We want the lattice parameter b of Ta3VSe10 (Amm2) to come to 8.54 Å, give or take 0.01 Å, and we look for the pressure that does this. Each run is a PET-OMat-S+D3(BJ) calculation in UPET. Our choice is restricted to 0, 0.5, 1 and 1.5 GPa, because these are the only settings at which a run can be done.

The starting run at 0 GPa comes out at 8.60 Å. So far the result is too high. We know that pressure usually shortens the lattice parameters, and this tells us which side to move to. The next setting is 1 GPa, and it gives 8.49 Å.

Drawing a straight line through the last two points, we expect the target at about 0.55 GPa. At 0.5 GPa, the nearest setting we can use, the result is 8.54 Å. Since this lies within the tolerance, we stop here.